# Matching a target volume per atom across crystals that contain molybdenum

We search 9 crystals that contain molybdenum for one with a volume per atom of 9.629 Å³, within 0.300 Å³, and calculate each candidate in turn with optB86b-vdW in VASP.

Below, each candidate comes with its known mean atomic mass.

```
candidate,mean atomic mass (u)
TaW2MoS8 (Pmm2),75
TiMoN2 (P4/mmm),43
ReWMo2P4I4 (Pm),99
TaWMoN3 (P3m1),84
TaNbMo6 (P4/mmm),106
Ta5Mo3 (P4/mmm),149
VNi4Mo (Pmmm),64
Nb5Mo3 (P4/mmm),94
V5Mo3 (P4/mmm),68
```

Earlier results for crystals that contain molybdenum suggest a rule of thumb. If the mean atomic mass is higher, the volume per atom is mostly larger as well, and this steers the search. The first candidate is TaWMoN3, and its volume per atom comes out as 10.392 Å³. The result is too high. Next comes TaW2MoS8, whose mean atomic mass is lower at 75 u, and it yields 18.257 Å³. The result for TaW2MoS8 runs against the rule of thumb, so other factors besides the mean atomic mass play a part. We need a lower result, so we take TiMoN2, with a lower mean atomic mass of 43 u. The calculation gives 9.765 Å³. This crystal matches the target of 9.629 Å³, and the search ends.